A minimum direct gap of 0.537 eV, within 0.100 eV, is to be found among 9 crystals that contain boron. Calculations with PBEsol in VASP are carried out for one candidate at a time. Earlier calculations provide the mean nearest-neighbour distance for every candidate. These values are collected in the following table.

| candidate | structure | mean nearest-neighbour distance (Å) |
|---|---|---|
| AgBF4 | Cmcm | 1.589 |
| Ga2BAs2P | Imm2 | 2.177 |
| Sc2PbB2O7 | R32 | 1.607 |
| B3SbAs2 | I-4m2 | 2.115 |
| GaBN2 | P-4m2 | 1.703 |
| GaBSO2 | Ima2 | 1.668 |
| KBC7 | Amm2 | 1.615 |
| BPS4 | I-4 | 1.946 |
| ScAl2B5P8 | Cm | 2.067 |

In earlier results for crystals that contain boron, the minimum direct gap mostly falls as the mean nearest-neighbour distance rises, a larger mean nearest-neighbour distance going with a smaller minimum direct gap. This trend guides the selection. A value of 2.217 eV results for GaBSO2, the first candidate. The value is too high. The next candidate is therefore BPS4, whose mean nearest-neighbour distance is larger, at 1.946 Å, and for which 2.285 eV is obtained. Against the expectation from the rule of thumb, the value for BPS4 lies further from the target. It follows that the mean nearest-neighbour distance is not all that matters, and further candidates are examined. A crystal with a larger mean nearest-neighbour distance is needed because the last value is too high. The choice falls on Ga2BAs2P (mean nearest-neighbour distance 2.177 Å), which gives 0.500 eV. The target of 0.537 eV is met within the tolerance, and the search among the crystals ends here.